The aim is to find the strain along [100] under uniaxial stress at which the minimum direct gap of ZnSnAsP (I2_12_12_1) reaches 0.199 eV, within 0.010 eV, using PBEsol calculations in GPAW 26.7.0. For now, the runs are limited to the settings 0, +1.2, +2.4 and +3.6 %.

A first run at 0 % comes out at 0.323 eV. Starting from an end setting gave a result that is too high. The search therefore proceeds in the one direction left open, to +2.4 %, where the result is 0.230 eV. Using a straight line through the two latest results gives about +3.2 %, and the run at +3.6 %, the nearest setting, gives 0.178 eV. The search ends without a setting that meets the tolerance. Results for the neighbouring settings +2.4 % and +3.6 % bracket 0.199 eV, yet both miss it. Closest is +3.6 %, with 0.178 eV, and linear interpolation places the target near +3.1 %.